**Selecting from crystals that contain chromium by target elastic constant C13**

One candidate at a time, the elastic constant C13 of 12 crystals that contain chromium is calculated with SevenNet-l3i5 in SevenNet 0.13.0 until one comes to 55 GPa within 4 GPa. Below is the volume per atom of each candidate, taken from earlier calculations.

| candidate | volume per atom (Å³) |
|---|---|
| CrFeCo6Si8 (R3) | 11.068 |
| Ti4Cr2AlSn (R-3m) | 15.848 |
| HfCrN2 (P-6m2) | 10.463 |
| ZnCr4SiC2 (P-6m2) | 10.880 |
| ZnCr4SnC2 (P-6m2) | 12.016 |
| CrCoTe2 (P-3m1) | 19.820 |
| CrAl10W (P312) | 15.204 |
| Cr3NiPb4 (P-3m1) | 23.052 |
| HfTi4CrN6 (P3m1) | 9.810 |
| CrMoSiC (R3m) | 12.019 |
| MnCrSe2 (P4/mmm) | 19.066 |
| ZnCr4GeC2 (P-6m2) | 11.118 |

Among crystals that contain chromium, a larger volume per atom has mostly gone with a lower elastic constant C13 in earlier results. The choice follows this.

The first candidate is CrCoTe2, with an elastic constant C13 of 64 GPa. That is too high. The next candidate has a larger volume per atom: Cr3NiPb4 (23.052 Å³), which gives 54 GPa. Close enough to 55 GPa, so this crystal is the one looked for.